**Pressure of Hf (Pm-3m) as a function of volume per atom**

At what volume per atom does the pressure of Hf (Pm-3m) come to 3 GPa, within 1 GPa? To answer this, we carried out RPBE calculations with the unnamed plane-wave code. Only the settings 24.624, 25.65, 27.702 and 28.728 Å³ are accessible in these calculations.

A first run at 28.728 Å³ gives -6 GPa.

Our value is too low. We know that a smaller volume means a higher pressure, so the next setting to try is 27.702 Å³, and it yields -5 GPa.

The last step went in the right direction but not far enough, so the next run goes further, to 25.65 Å³. It gives 0 GPa.

The linear estimate based on the last two runs is about 24.4 Å³. At 24.624 Å³, the nearest setting available, the result is 3 GPa.

With this, the target of 3 GPa is met within the tolerance, and the search is finished after four runs.